Calculations with optB88-vdW in VASP 6.6.1 were used to find the strain along [0001] under uniaxial stress at which Ti (P6/mmm) has a mean nearest-neighbour distance of 2.6816 Å, within 0.0009 Å. The answer has to be looked for among -1.5, -0.75, 0, +0.75 and +1.5 %, since runs are possible at these settings only.

The first run, at 0 %, gave 2.6879 Å. Because the result so far was too high and stretching a crystal usually moves its atoms apart, -0.75 % was chosen next. It gave 2.6836 Å. The direction was right but the step too short, so the search went on to -1.5 %, which gave 2.6793 Å. The target of 2.6816 Å could not be met within the tolerance. It falls between the results for -1.5 % and -0.75 %, two neighbouring settings, and of these -0.75 % is closer, with 2.6836 Å. Interpolating linearly between the two results places the target at about -1.10 %.